Target: a minimum optical phonon frequency of 397 cm⁻¹ for SiGe (zinc blende), within 1 cm⁻¹. Setting: biaxial strain in the (110) plane. Method: PET-MAD-S 1.6 in UPET 0.3.1. Runs can be done only at -1.6, -0.8, +0.8 and +1.6 %, and at no other settings.

The search opens with a run at −1.6 %. The result is 416 cm⁻¹. Run one used an extreme setting, and its value was too high. That leaves settings on one side only, and −0.8 % comes next, giving 413 cm⁻¹. The result moved toward the target without reaching it, so +0.8 % comes next. It gives 404 cm⁻¹. By a linear estimate from the last two points, the target sits at about +2.04 %. The run at +1.6 %, the closest available, gives 396 cm⁻¹. That falls within tolerance, which finishes the search in four runs.